### Adjustment of biaxial strain in the (100) plane toward a set mean nearest-neighbour distance for ZrSi3O8 (Fmm2)

The aim was to find the biaxial strain in the (100) plane at which the mean nearest-neighbour distance of ZrSi3O8 (Fmm2) reached 1.6389 Å, within 0.0009 Å. Calculations with PBEsol in VASP were used. Runs were possible only at -1.5, 0, +1.5 and +3 %.

A first calculation at +1.5 % returned 1.6508 Å.

The last value came out too high. As stretching a crystal usually moves its atoms apart, the appropriate side was clear, and −1.5 % produced 1.6391 Å. This met the target: at −1.5 % the result was 1.6391 Å, after two runs.